# Finding the share of Al replaced by Ga that gives Al2O3 (C2/m) a chosen mean nearest-neighbour distance

The share of Al replaced by Ga is varied until the mean nearest-neighbour distance of Al2O3 (C2/m) comes to 1.82 Å, within 0.01 Å. The runs use MACE-MPA-0+D3(BJ) in MACE 0.3.16. A run can be set up at 0, 25, 50, 75 and 100 %, but not at any other setting.

The search starts at 75 %. The result is 1.86 Å. The value is too high. With only one run the direction is unknown, so the next run is at 50 %. It gives 1.85 Å. The change was in the right direction but too small. Continuing to 25 % gives 1.82 Å. This is within the tolerance. The search is complete.

The runs above are gathered in one table, in the order of calculation.

| share replaced (%) | mean nearest-neighbour distance (Å) |
|---|---|
| 75 | 1.86 |
| 50 | 1.85 |
| 25 | 1.82 |